Searching crystals of space group P-62m for the desired density

Which of 12 crystals of space group P-62m has a density of 5.45 g/cm³, within 0.30 g/cm³? The candidates were calculated one at a time with PET-OMat-S in UPET 0.3.1 to answer this. For every candidate, the table below gives the mean atomic mass, which was known beforehand.

```json
[
  {"candidate": "Na2LiH6", "mean atomic mass (u)": 7},
  {"candidate": "Ti3P2S3", "mean atomic mass (u)": 38},
  {"candidate": "Cu2PdRh3", "mean atomic mass (u)": 90},
  {"candidate": "Ti6Sn2B", "mean atomic mass (u)": 59},
  {"candidate": "Fe6SiSn2", "mean atomic mass (u)": 67},
  {"candidate": "Ta6AsP5", "mean atomic mass (u)": 110},
  {"candidate": "Zr3P2S3", "mean atomic mass (u)": 54},
  {"candidate": "Hf6NiSb2", "mean atomic mass (u)": 153},
  {"candidate": "Ti3Pd3Si2Ge", "mean atomic mass (u)": 66},
  {"candidate": "Hf3P2S3", "mean atomic mass (u)": 87},
  {"candidate": "V3Ag2TeS6", "mean atomic mass (u)": 57},
  {"candidate": "Y3CrO6", "mean atomic mass (u)": 41}
]
```

Earlier results for crystals of space group P-62m show that those with a higher mean atomic mass mostly have a higher density, and this guided the choice of candidates.

The first calculation, for Ti3Pd3Si2Ge, gives a density of 7.11 g/cm³. To bring the value down, the search moves to a lower mean atomic mass and takes Y3CrO6 (41 u), which gives 4.00 g/cm³. A linear estimate from the two latest results places the target near a mean atomic mass of 53 u, so Zr3P2S3, whose mean atomic mass of 54 u is the closest among those remaining, is next. It gives 4.47 g/cm³. Since the result lies below the target, the next candidate has a higher mean atomic mass. It is Ti6Sn2B, at 59 u, and it gives 5.81 g/cm³. The value is too high, which points to a crystal with a lower mean atomic mass, and V3Ag2TeS6, whose mean atomic mass is 57 u, yields 5.30 g/cm³. This is the crystal that was sought, and the search ends here.